Which of 15 crystals that contain yttrium has a phonon-limited resistivity at 300 K of 54.24 μΩ cm, within 2.00 μΩ cm? The phonon-limited resistivity at 300 K is calculated with PBEsol in the unnamed code, one candidate at a time. Values of Drude plasma energy from earlier calculations are available for all candidates and are shown in the following table.

| candidate | Drude plasma energy (eV) |
|---|---|
| Y3Mg2Zn (P-3m1) | 3.01 |
| Y3InO (Pm-3m) | 3.91 |
| La3YN (Pm-3m) | 4.26 |
| YTiSn (P4/nmm) | 2.43 |
| YMg3 (Fm-3m) | 4.59 |
| YSi2 (R-3m) | 4.38 |
| Y3Mg2Al (P-3m1) | 3.02 |
| YNi2Si2 (I4/mmm) | 5.02 |
| YSn3 (Cu3Au type) | 7.50 |
| YAs (rock salt) | 2.54 |
| YIn3 (Cu3Au type) | 6.45 |
| YIr2 (cubic Laves) | 2.47 |
| YB2 (P6/mmm) | 5.29 |
| YSi (Cmcm) | 3.72 |
| YP (rock salt) | 2.53 |

The search draws on a trend seen earlier for crystals that contain yttrium: a higher Drude plasma energy mostly comes with a lower phonon-limited resistivity at 300 K.

The search begins with Y3Mg2Zn, which gives 75.47 μΩ cm.

Too high. Next is YMg3, whose Drude plasma energy is higher at 4.59 eV. Result: 14.84 μΩ cm.

The last two results, on a straight line, place the target near a Drude plasma energy of 3.56 eV. We take YSi, the closest of the rest at 3.72 eV, and obtain 23.20 μΩ cm.

That is too low, so a crystal with a lower Drude plasma energy comes next: Y3Mg2Al, with a Drude plasma energy of 3.02 eV. It gives 53.65 μΩ cm.

This crystal meets the target of 54.24 μΩ cm, and the search stops here.